# Screening crystals of space group Cc that contain nitrogen for mean nearest-neighbour distance

Among 9 crystals of space group Cc that contain nitrogen, one with a mean nearest-neighbour distance of 2.142 Å, to within 0.005 Å, is sought. Each candidate is calculated in turn with PBEsol in GPAW 26.7.0.

Known values of the mean atomic mass for all candidates are given below.

```
candidate  mean atomic mass (u)
AlB2N3                     15.1
Si2PbN4                    45.6
Si2GeN4                    26.4
HfSiGeN4                   47.9
TiSiN2O                    24.0
HfGeN2O                    59.0
WMoN2                      77.0
Si5GeN8                    23.2
Ge2N2O                     37.9
```

Earlier results for crystals of space group Cc that contain nitrogen show that those with a higher mean atomic mass mostly have a larger mean nearest-neighbour distance. This trend guided the choice of candidates.

The first candidate is TiSiN2O, with a mean nearest-neighbour distance of 1.717 Å. With the value too low, the next candidate is HfGeN2O, with a higher mean atomic mass (59.0 u). It yields 1.838 Å. The result falls short of the target. WMoN2, whose mean atomic mass is higher at 77.0 u, follows and gives 2.144 Å. This crystal meets the target of 2.142 Å, so the search stops here.